# The biaxial strain in the (001) plane that gives ZrHfNb3CN4 (Imm2) a chosen density

The target is a density of 9.255 g/cm³ for ZrHfNb3CN4 (Imm2), within 0.010 g/cm³. The setting to vary is biaxial strain in the (001) plane. Each run uses PBE in VASP 6.6.1. The settings at which a calculation may be performed are restricted to -3, -2, -1 and 0 %.

The first run is at 0 %. It gives 8.995 g/cm³.

So far the result was too low. It is known that stretching a crystal usually lowers its density. That pointed to −1 % as the next setting. The run gave 9.084 g/cm³.

Draw a straight line through the last two results. It meets the target near −2.9 %. The closest setting is −3 %, which gives 9.256 g/cm³.

This is within the tolerance. The search ends here.

Below is a summary of all runs. They follow the order in which they were carried out.

| strain (%) | density (g/cm³) |
|---|---|
| 0 | 8.995 |
| −1 | 9.084 |
| −3 | 9.256 |